# Which isotropic strain brings CsPbCl3 (cubic perovskite) to the wanted shortest interatomic distance?

We calculate the shortest interatomic distance of CsPbCl3 (cubic perovskite) with PBE in the unnamed code at several values of the isotropic strain, and stop when it reaches 2.92 Å within 0.01 Å. We restrict the search to 0, +0.6, +1.2, +1.8, +2.4 and +3 %, since the setup allows runs at these settings only.

At 0 %, the first calculation yields 2.87 Å. The current value is too low, and stretching the lattice lengthens the bonds. The next run therefore uses +1.2 % and returns 2.90 Å. Drawing a straight line through the last two results, we expect the target at about +2.00 %. The closest setting we can use is +1.8 %, which gives 2.92 Å. This is within the tolerance, so the search ends.